The volume per atom of Hf4P4C (I4/mmm) depends on the biaxial strain in the (001) plane. Which biaxial strain in the (001) plane gives 22.92 Å³, within 0.04 Å³? PBEsol calculations in VASP are used to find out. Runs are available only at -3.6, -2.4, -1.2 and 0 %.

The first run is at -3.6 %. It gives 22.38 Å³.

Current value: too low. It is known that stretching a crystal usually gives it more volume. That points to -1.2 %, which gives 22.84 Å³.

Still short of the target, in the right direction. The next run is at 0 %, giving 23.03 Å³.

Result: no setting found. The target, 22.92 Å³, sits between the values for the neighbouring settings -1.2 % and 0 %. -1.2 % is nearest with 22.84 Å³. A linear estimate places 22.92 Å³ at about -0.7 %.